**Finding the strain along [0001] under uniaxial stress that gives InCuO3 (R3m) a chosen mean nearest-neighbour distance**

PBEsol calculations in GPAW 26.7.0 are used to find the strain along [0001] under uniaxial stress at which the mean nearest-neighbour distance of InCuO3 (R3m) equals 1.936 Å to within 0.001 Å. Runs are available at -2.4, -1.6, -0.8 and 0 % and at no other settings.

Starting at 0 %, we get a result of 1.940 Å. The value obtained so far is too high. Since stretching a crystal usually moves its atoms apart, the next run uses -0.8 %, which gives 1.936 Å. The result is close enough to the target of 1.936 Å, and no further runs are needed.